At which pressure does the maximum zone-centre phonon frequency without LO shift of ScNbO4 (P-4m2) reach 661 cm⁻¹, within 2 cm⁻¹? Calculations with PET-OMat-S in UPET answer this. Only the settings 0, 3, 6 and 9 GPa are available for calculation.

We start at 6 GPa and obtain 654 cm⁻¹. Too low. To find the direction, we add a run at 3 GPa and obtain 643 cm⁻¹. A straight line through the last two runs reaches the target at about 7.9 GPa. The nearest available setting is 9 GPa, and it gives 665 cm⁻¹. The search ends without a match. Settings 6 GPa and 9 GPa sit next to each other and their results enclose the target of 661 cm⁻¹, but each falls outside the tolerance. The best available is 9 GPa, giving 665 cm⁻¹. Interpolating linearly between the two puts the target at roughly 7.9 GPa.